Task: among 8 crystals that contain molybdenum, find one with a minimum direct gap of 1.69 eV, within 0.03 eV. I compute one candidate at a time, using MS2 in VASP 6.6.1. Before computing the values, I relaxed the structures with rev-vdW-DF2.

The table gives the known mean atomic mass of every candidate.

| candidate | structure | mean atomic mass (u) |
|---|---|---|
| MoTe2 | P6_3/mmc | 117 |
| WMoTe3Se | P3m1 | 124 |
| WMoTe4 | P-6m2 | 132 |
| MoSe2 | P6_3/mmc | 85 |
| WMoS4 | P-6m2 | 68 |
| Mo4Te3Se5 | Pm | 97 |
| W2Mo2Te5Se3 | P3m1 | 120 |
| MoS2 | P6_3/mmc | 53 |

For crystals that contain molybdenum, I know from earlier results that the minimum direct gap is mostly smaller when the mean atomic mass is higher. I pick candidates accordingly.

Starting with WMoTe3Se: 0.70 eV.

Below target. The next choice is MoS2, with a lower mean atomic mass of 53 u, giving 1.68 eV.

That matches 1.69 eV, so the search ends here.